### Search over share of As replaced by P for a chosen volume per atom of ZnInAsTe (R3m)

This section looks for the share of As replaced by P that gives ZnInAsTe (R3m) a volume per atom of 28.3 Å³, within 0.1 Å³. All runs use r2SCAN in the unnamed code. Calculations are available only at 0, 33.3, 66.7 and 100 %.

At 66.7 %, the first run gives 27.6 Å³. The target is higher than this. To learn which way to go, a second run is made at 33.3 %. It yields 28.1 Å³. The value moved toward the target but did not reach it. A run further on, at 0 %, gives 28.6 Å³. Settings 0 % and 33.3 % are neighbours. One result lies above 28.3 Å³, the other below it. Both are outside the tolerance. The closer result belongs to 33.3 % and is 28.1 Å³. A linear estimate places the target at about 20 %.